# Selecting from crystals that contain cobalt for a required volume per atom

Using PBE in VASP, we calculate the volume per atom of 11 crystals that contain cobalt one after the other until one of them comes within 0.30 Å³ of 13.01 Å³. Below are the candidates together with their known mean atomic mass.

| candidate | structure | mean atomic mass (u) |
|---|---|---|
| Ca2Mn5Co12 | R-3m | 55.9 |
| Lu2Fe2CoSi5 | Ibam | 66.1 |
| Al5Co2Ru3 | C2/m | 55.6 |
| Co3PtSi3Ge | R3 | 66.1 |
| TbCo2Sn2 | P4/nmm | 102.8 |
| Co2NiAg | P4mm | 71.1 |
| Sm2Fe4Co13 | R3m | 67.9 |
| Hf9Co2As4 | P4/mbm | 134.9 |
| CoRu3Si8 | Cmmm | 48.9 |
| Dy2CoPb4 | P4/nmm | 173.2 |
| LaCo9P4 | I4/mcm | 56.7 |

In crystals that contain cobalt, as earlier results show, the volume per atom is mostly larger when the mean atomic mass is higher. This served as our guide in the search. The first candidate is Lu2Fe2CoSi5, and its volume per atom comes out as 14.37 Å³. Since the value is too high, the next choice is Al5Co2Ru3, with a lower mean atomic mass of 55.6 u. Its result is 12.85 Å³. This crystal therefore meets the requirement, which completes the search after two runs.